## Search over biaxial strain in the (001) plane for a target volume per atom of TiO2 (Fd-3m)

Which biaxial strain in the (001) plane gives TiO2 (Fd-3m) a volume per atom of 24.921 Å³, to within 0.030 Å³? This is determined by calculations with LAK in VASP 6.6.1. Only the settings -2.4, -1.2, 0, +1.2 and +2.4 % are available for runs.

At +1.2 %, the result is 25.042 Å³. Stretching a crystal usually gives it more volume. With the value too high, -1.2 % is the next setting, and it yields 24.762 Å³. From the last two runs, a linear estimate gives roughly +0.2 %. The closest setting that can be used is 0 %. It yields 24.924 Å³. This is within the tolerance, and the search ends after three runs.